# Choosing the strain along [0001] under uniaxial stress that gives GaInBP3 (P3m1) a target mean nearest-neighbour distance

We want the strain along [0001] under uniaxial stress that brings the mean nearest-neighbour distance of GaInBP3 (P3m1) to 2.183 Å, with a tolerance of 0.001 Å. To find it, we run calculations with PBEsol in VASP at several settings. The available settings are limited to -3, -2, -1 and 0 %.

As a starting point we take 0 %, which gives 2.196 Å. The value so far is too high. Since stretching a crystal usually moves its atoms apart, the next setting should be -2 %. It gives 2.188 Å. Drawing a straight line through the last two points, we expect the target near -3.3 %. We run the closest setting, -3 %, and get 2.183 Å. That is close enough to the target of 2.183 Å, and we can stop.